The question is which of 8 crystals of space group F-43m has a band gap of 3.544 eV, within 0.100 eV. The band gap is calculated with PW91 in SIESTA, one candidate at a time.

Here are the mean nearest-neighbour distances of the candidates, taken from calculations done before:

```
candidate   mean nearest-neighbour distance (Å)
InNiCuPd                                 2.6802
MgZnGa4O8                                2.0092
MgZnAl4O8                                1.9450
MgZnIn4O8                                2.1072
AlNiCuAu                                 2.6206
AlCoMo2                                  2.6421
MgCdAuSn                                 3.0492
BaSrHfTiO6                               2.1781
```

Looking at earlier results for crystals of space group F-43m, the ones with a larger mean nearest-neighbour distance mostly show a smaller band gap, so the mean nearest-neighbour distance serves as a guide in the choice.

The calculation for MgZnIn4O8, the first candidate, gives 1.400 eV.

We are below the target, so I chose MgZnAl4O8, which has a smaller mean nearest-neighbour distance (1.9450 Å). The calculation gives 4.320 eV.

Drawing a straight line through the last two points, the target sits near a mean nearest-neighbour distance of 1.9881 Å. The closest remaining crystal is MgZnGa4O8, at 2.0092 Å, which gives 2.580 eV.

Here is where things stand after three runs: no match. The rule we searched by, together with what the runs gave, puts the mean nearest-neighbour distance of the wanted crystal somewhere from 1.9450 Å to 2.0092 Å. None of the remaining untried candidates sits in that range. Of everything computed, MgZnAl4O8 came nearest, with 4.320 eV.